## Reaching a target density in NiAs2 (Pnnm) by adjusting the biaxial strain in the (001) plane

Using PBEsol in VASP 6.6.1, we look for the biaxial strain in the (001) plane that brings the density of NiAs2 (Pnnm) to 7.133 g/cm³, with a tolerance of 0.010 g/cm³. The available settings are limited to 0, +0.8, +1.6 and +2.4 %.

At +2.4 %, the first calculation yields 7.065 g/cm³. Our current value is too low, and stretching a crystal usually lowers its density. The search therefore moves to +1.6 %, which gives 7.107 g/cm³.

A linear estimate from the last two runs points to about +1.10 %. The nearest setting we can use is +0.8 %, and it gives 7.165 g/cm³. Between the neighbouring settings +0.8 % and +1.6 %, the results bracket the target of 7.133 g/cm³, but neither lies within the tolerance. So no available setting works here. The nearest is +1.6 %, giving 7.107 g/cm³, and a straight line between the two results suggests the target would be met at about +1.24 %.